Locating the share of Nb replaced by Ta at which Nb (bcc) attains a prescribed density

For Nb (bcc), the aim is to find the share of Nb replaced by Ta at which the density comes to 12.29 g/cm³ within 0.40 g/cm³. Calculations with PBE, carried out in VASP, settle the matter. It should be kept in mind that the available settings are restricted to 0, 25, 50, 75 and 100 %, and no calculation can be performed between or beyond them.

We begin at 75 %, where the calculation gives 14.47 g/cm³. As the result is too high and one run is not enough to tell the direction, we try 25 % next, which gives 10.52 g/cm³. A linear estimate from the last two results places the target at about 47 %, so the next run is made at 50 %, the closest setting available, and gives 12.50 g/cm³. With this value inside the tolerance, the search comes to an end.